A series of PET-OMAD-S calculations with UPET was used to identify the pressure at which the volume per atom of La2AlAs3 (P-6m2) comes to 24.71 Å³, within 0.04 Å³. Calculations are available only at the following settings: 0, 0.5, 1, 1.5 and 2 GPa.

At 0 GPa, the calculation gives 25.48 Å³. It is known that pressure lowers the volume per atom. As the value so far was too high, the search moved to 1 GPa, where the result was 25.09 Å³. Drawing a straight line through the two most recent runs gives an estimate of about 1.97 GPa. The nearest setting available is 2 GPa, which yields 24.73 Å³. This lies within the tolerance of the target value, and the search therefore stops here.